Using PBE in GPAW, I calculated the minimum direct gap for one candidate at a time, to find which of 15 crystals that contain cadmium reaches 3.01 eV within 0.10 eV. The crystal structures had been relaxed beforehand with LDA. Below is the mean atomic mass of every candidate, which did not need to be calculated:

| candidate | mean atomic mass (u) |
|---|---|
| CdPbTe2 (P3m1) | 144 |
| ZnCdSb3I (Cc) | 112 |
| CdTe (wurtzite) | 120 |
| ZnCdW2O8 (P2) | 56 |
| Rb4Ca3CdCl12 (Im-3m) | 50 |
| Zn5CdTe6 (C222) | 100 |
| MgCd2HgTe4 (Pm) | 120 |
| Zn3BeCd4S8 (Pm) | 57 |
| Cd2Hg2SeS3 (Pmm2) | 100 |
| Al2CdS4 (I-4) | 42 |
| ZrTiCd2S2O4 (I4mm) | 49 |
| CdPbSe2 (P3m1) | 119 |
| Mg5CdTe6 (C2) | 83 |
| Cs2Cd2Sb2SeS5 (Cm) | 81 |
| CdHg5Te6 (C2) | 157 |

To choose the next candidate, I relied on earlier results for crystals that contain cadmium: those with a higher mean atomic mass mostly show a smaller minimum direct gap.

The first calculation, for ZrTiCd2S2O4, gave 1.01 eV. As the value was too low, I moved to Al2CdS4, whose mean atomic mass of 42 u is lower. It gave 3.11 eV. The search can stop here, as this crystal matches the target value, 3.01 eV.